We search 12 sheets that contain oxygen for an energy above the bulk of 0.651 J/m², within 0.010 J/m², running vdW-DF-C09 in SIESTA on a single candidate at each step. Earlier calculations provide the following values of the layer spacing for the candidates.

```
candidate,form,layer spacing (Å)
MgPb3O4,2 layers,4.57
PbO,4 layers,4.85
VBrClO,2 layers,6.00
Na2SnH6O6,2 layers,4.36
CrClO,2 layers,7.59
MgSn3O4,2 layers,4.57
MoSnO5,2 layers,6.84
MoO3,2 layers,6.92
PtO2,2 layers,3.93
ZnMoO4,2 layers,6.05
SnO,3 layers,4.77
YIO,2 layers,9.01
```

Earlier results for sheets that contain oxygen show that those with a larger layer spacing mostly have a lower energy above the bulk. This guides the choice of the next candidate. First, we calculate MgPb3O4 and obtain 0.416 J/m². Too low, so we turn to PtO2, whose layer spacing of 3.93 Å is smaller. It gives 0.653 J/m². With this result, the crystal matches the target, and the search finishes.